### Tuning the minimum direct gap of Ga3AlAs4 (Amm2) by shear strain between [100] and [010]

The aim of this series is to determine at which shear strain between [100] and [010] the minimum direct gap of Ga3AlAs4 (Amm2) reaches 1.087 eV, within 0.020 eV. Calculations with GLLB-SC in GPAW 26.7.0 are used to answer this. All calculations start from structures that had previously been relaxed with PBEsol. Calculations can be carried out only at the following settings: 0, +2.25, +4.5 and +6.75 %.

The initial run was made at 0 % and produced 1.230 eV. The first run used the setting at one end of the range, and its value came out too high. That leaves only the settings on one side, so +2.25 % is tried next. It gives 1.146 eV. A linear estimate from the last two results places the target at about +3.8 %. The run was made at +4.5 %, the closest setting available, and yielded 1.055 eV. The search ends without a setting that satisfies the tolerance. The target of 1.087 eV falls between the results for the adjacent settings +2.25 % and +4.5 %, and both remain outside the tolerance. Of these, +4.5 % comes closest, giving 1.055 eV. A straight line between the two results would reach the target at about +3.7 %.